The goal here is to find, among 10 crystals of space group Imm2, one with a maximum zone-centre phonon frequency without LO shift of 567.38 cm⁻¹, within 10.00 cm⁻¹. Candidates were calculated one after another with SevenNet-0 in SevenNet. For reference, here is the bulk modulus of every candidate, taken from previous calculations.

| candidate | bulk modulus (GPa) |
|---|---|
| Mg2Zn3O5 | 123.01 |
| Zn4Cd3O7 | 114.22 |
| La2GaPd2As | 77.25 |
| GaIn4As4P | 46.82 |
| HfTi2CN2 | 264.23 |
| Si4Ge3Sn3 | 57.25 |
| VWN2 | 324.22 |
| ZrNbCrN3 | 281.50 |
| MgCo2O3 | 108.18 |
| ZrHf2CN2 | 241.51 |

Earlier data on crystals of space group Imm2 point the way here. Those with a higher bulk modulus mostly show a higher maximum zone-centre phonon frequency without LO shift.

First in line is Zn4Cd3O7. Its maximum zone-centre phonon frequency without LO shift is 498.59 cm⁻¹. Too low, so we looked for a higher bulk modulus. The choice is Mg2Zn3O5, whose bulk modulus is 123.01 GPa, and the result is 554.27 cm⁻¹. The result lies below the target. We therefore moved to a higher bulk modulus and tried ZrHf2CN2 (241.51 GPa), which gives 536.79 cm⁻¹. Contrary to the rule of thumb, ZrHf2CN2 took the value further from the target. The bulk modulus is evidently not the only factor, so the search carries on. Since the value is too low, the next candidate should have a higher bulk modulus. That is HfTi2CN2, at 264.23 GPa, and it yields 565.54 cm⁻¹. So this is the crystal we were after, and no further candidates need checking.